### Matching a required mean nearest-neighbour distance within crystals of space group Fmmm

Among 10 crystals of space group Fmmm, I looked for one with a mean nearest-neighbour distance of 2.51 Å to within 0.01 Å, running EAM in LAMMPS on one candidate after the other. For each candidate the mean atomic mass is already available, as listed here.

```
candidate	mean atomic mass (u)
Fe2Co3Ni3	58.1
Ti2W3	129.5
W6Mo	171.3
Ta2Mo	152.6
Ta2W	181.9
WMo2	125.2
Fe2Co3Pt3	109.2
FeCo7	58.5
W4Mo3	146.2
Fe2Co3Pd3	76.0
```

The choice follows a trend seen in earlier results for crystals of space group Fmmm: those with a higher mean atomic mass mostly have a larger mean nearest-neighbour distance as well.

1. I started with Fe2Co3Pt3 and got a mean nearest-neighbour distance of 2.58 Å.
2. The result is above the target, so I moved to a crystal with a lower mean atomic mass, namely Fe2Co3Pd3 at 76.0 u. It gives 2.62 Å.
3. The result for Fe2Co3Pd3 moved away from the target, against the rule of thumb, so the mean atomic mass is not all that matters here. The search goes on. To bring the value down, the next candidate has a lower mean atomic mass: Fe2Co3Ni3 (58.1 u). The result is 2.51 Å.

With 2.51 Å, Fe2Co3Ni3 meets the target, reached in three runs.